**Tuning the maximum atomic spin moment of MnFe2Co (P2/m) by share of Fe replaced by Ni**

To find the share of Fe replaced by Ni at which MnFe2Co (P2/m) had a maximum atomic spin moment of 3.290 μB, within 0.004 μB, a series of r2SCAN calculations was run in the unnamed plane-wave code. Prior to these calculations, PBE had been used to relax the crystal structures. The calculations were restricted to the settings 0, 6.25, 12.5 and 25 %, and no other values were accessible.

A first run was made at 0 % and gave 3.217 μB. Since the first run was at the limit of the range and gave too low a value, every remaining candidate lay on one side of it. The following run used 12.5 % and returned 3.291 μB.

This was within the tolerance, and the search ended there. An interpolation between the runs placed exactly 3.290 μB at about 12.33 %.